Our task concerns Al2Cu (I4/mcm). We look for the pressure at which its lattice parameter a is 5.97 Å, within 0.01 Å. The calculations use PET-OMAD-S and run in UPET. Keep in mind that only a few settings are available. They are 0, 1.5, 3 and 6 GPa.

First we try 0 GPa. We obtain 6.00 Å.

The current value is too high. Here the physics helps, since pressure usually shortens the lattice parameters. The next setting is therefore 1.5 GPa. It gives 5.97 Å.

This result is within the tolerance. No more runs are needed.